A formation energy of -1.673 eV/atom, within 0.080 eV/atom, is sought among 9 crystals of space group C2/m. The formation energy of each candidate is obtained separately from an AM05 calculation in SIESTA. For each candidate, the table gives the mean atomic mass, which is known in advance.

```
candidate   mean atomic mass (u)
Ti2W3                      129.5
InAuSb2                    138.8
InCu2                       80.6
Hf3CN2                      95.9
Na3Li2Cl5                   26.0
Li3Zn2SbO6                  30.8
Hf2In2O7                    63.5
Ti5Te8                      96.9
TlBiSeS                    131.1
```

Within crystals of space group C2/m, previous results suggest that a higher mean atomic mass usually comes with a higher formation energy, so the mean atomic mass serves as a guide.

The first candidate is InCu2, with a calculated formation energy of 0.072 eV/atom.

As the result is too high, the search moves to a lower mean atomic mass and takes Na3Li2Cl5 (26.0 u), which comes out at -1.887 eV/atom.

The last two results, taken on a straight line, point to a mean atomic mass of about 32.0 u, so Li3Zn2SbO6 is chosen, whose mean atomic mass of 30.8 u is closest among those left. It gives -1.714 eV/atom.

With this the result falls inside the tolerance, which identifies the crystal that was looked for.